This part concerns FeRuBi2O6 (C2/m). Using MACE-MPA-0 calculations in MACE 0.3.16, I search for the pressure at which its volume per atom is 12.895 Å³, give or take 0.020 Å³. I have set up calculations at 0, 1.5, 3 and 4.5 GPa only. Settings between these values are not possible.

At 0 GPa I get 13.071 Å³. The value so far was too high. Since pressure lowers the volume per atom, I moved to 1.5 GPa, on the side this points to, and obtained 12.890 Å³.

This meets the target within the tolerance, so I concluded the search after two runs. From interpolation between the runs, I put the exact point for 12.895 Å³ at about 1.46 GPa.